Which shear strain between [001] and [100] gives the target minimum direct gap for Sr2TaBiO6 (Amm2)

To find out which shear strain between [001] and [100] brought the minimum direct gap of Sr2TaBiO6 (Amm2) to 1.686 eV (within 0.005 eV), I did a series of calculations in VASP 6.6.1 with PBEsol. Only the settings 0, +1.5, +3 and +4.5 % were available for runs, so I could not check anything in between.

My first run was at 0 %. It gave 1.629 eV. The result from the first run, made at an end setting, was too low. Because no setting existed past that end, the search could only continue in one direction, and +1.5 % gave 1.644 eV. The last two runs, joined by a straight line, pointed to about +5.7 %. The closest setting I could use was +4.5 %, and it gave 1.737 eV. Drawing a straight line through the last two results put the target at roughly +2.9 %, so I ran the closest available setting, +3 %. It gave 1.684 eV. With that run inside the tolerance, the search was complete after four runs.

Below is the full list of runs, in the same order as they were made.

```
strain (%)  minimum direct gap (eV)
0                             1.629
1.5                           1.644
4.5                           1.737
3                             1.684
```